### The formation energy as a selection criterion for crystals of space group Amm2

Which of 14 crystals of space group Amm2 has a formation energy of -2.82 eV/atom, within 0.10 eV/atom? The formation energy is calculated for one candidate at a time with r2SCAN in the unnamed code.

The following values of mean nearest-neighbour distance come from earlier calculations on the candidates.

\begin{tabular}{lr}
\hline
candidate & mean nearest-neighbour distance (Å) \\
\hline
ZrMoSi2Ge2 & 2.735 \\
AlGa3SbAsP2 & 2.416 \\
TiWSi2Ge2 & 2.655 \\
Ba2VSbO6 & 1.945 \\
SrLa4PbO8 & 2.401 \\
Al2Ga2SbN3 & 1.990 \\
Ti3Cd2Ni3Si & 2.451 \\
RbTaO3 & 2.114 \\
TiAl4W & 2.675 \\
AlWSe3S & 2.393 \\
AlCd2AgTe4 & 2.706 \\
Ta2Co4Si3Ge & 2.313 \\
Al4SiSnO10 & 1.822 \\
ScNb2VB4 & 2.096 \\
\hline
\end{tabular}

Earlier results for crystals of space group Amm2 show that those with a larger mean nearest-neighbour distance mostly have a higher formation energy. This guides the choice of the next candidate. We start with AlGa3SbAsP2. Its formation energy comes out as -0.45 eV/atom. Because the last result exceeds the target, Al4SiSnO10 is taken next for its smaller mean nearest-neighbour distance of 1.822 Å. Its result is -2.87 eV/atom. The deviation is within the tolerance. The crystal sought has therefore been found after two runs.